Among 16 crystals of space group Cm, one with an effective electron mass of 0.128 mₑ is wanted, to within 0.010 mₑ. The effective electron mass is obtained for each candidate in turn with PBEsol, using VASP 6.6.1. Earlier calculations provide the band gap of every candidate, as listed in the following table.

```
candidate       band gap (eV)
Al4GaSb4As              0.675
Mg10TeSe8S              1.796
Zn3Al3AsP2S3            1.695
Mg2ZnHgTe4              0.875
Al4BiSb3                0.723
YScGa4N6                2.666
MgZnCd2O4               0.375
ScAl3GaInN6             2.223
Zn8TeSeS6               0.857
Cd5PbSe4S2              0.694
ZnIn2Se3S               0.926
Cd6SeS5                 0.917
Mg2ZnAl3Sb3Te3          1.395
Cd5Te3Se2               0.449
HfSi3Ge2N8              1.511
Mg5SeS4                 2.852
```

Earlier results for crystals of space group Cm show that those with a larger band gap mostly have a larger effective electron mass. This trend, which holds for crystals of space group Cm, guides the choice of candidates.

First, MgZnCd2O4 is calculated, giving an effective electron mass of 0.111 mₑ. The value is too low. A crystal with a larger band gap is taken next, Cd5Te3Se2 (0.449 eV), and gives 0.048 mₑ. The value for Cd5Te3Se2 departs from the target, contrary to expectation from its band gap. Other factors play a part, and the search proceeds. Since the result falls short of the target, Cd6SeS5 is chosen next for its larger band gap of 0.917 eV. Its value is 0.105 mₑ. A linear estimate from the last two results places the target at a band gap of about 1.106 eV. The nearest remaining candidate is ZnIn2Se3S, at 0.926 eV, which yields 0.122 mₑ. This crystal matches the target within the tolerance and is the one sought.